**Matching a desired band gap across crystals with the half-Heusler structure**

Calculations with ABINIT at the G0W0@PBE level are applied to 8 crystals with the half-Heusler structure, one at a time, to find a crystal whose band gap is 1.3 eV within 0.2 eV. The structures had been optimised beforehand with PBEsol, a different method from that of the present calculations.

The table below gives the mean atomic mass of each candidate, which is known beforehand.

```json
[
  {"candidate": "TaCoSn", "mean atomic mass (u)": 120},
  {"candidate": "TiPdSi", "mean atomic mass (u)": 61},
  {"candidate": "YPtSb", "mean atomic mass (u)": 135},
  {"candidate": "BaHF", "mean atomic mass (u)": 52},
  {"candidate": "TiCoSb", "mean atomic mass (u)": 76},
  {"candidate": "ScNiBi", "mean atomic mass (u)": 104},
  {"candidate": "SrHF", "mean atomic mass (u)": 36},
  {"candidate": "LiZnP", "mean atomic mass (u)": 34}
]
```

The choice of candidates was guided by earlier results for crystals with the half-Heusler structure, in which a higher mean atomic mass is mostly accompanied by a smaller band gap. The first candidate is ScNiBi, whose band gap comes out as 0.6 eV. As the result falls short of the target, the search turns to a crystal with a lower mean atomic mass, namely TiCoSb (76 u), and obtains 1.3 eV. This crystal is therefore the one that was sought, and the search ended there.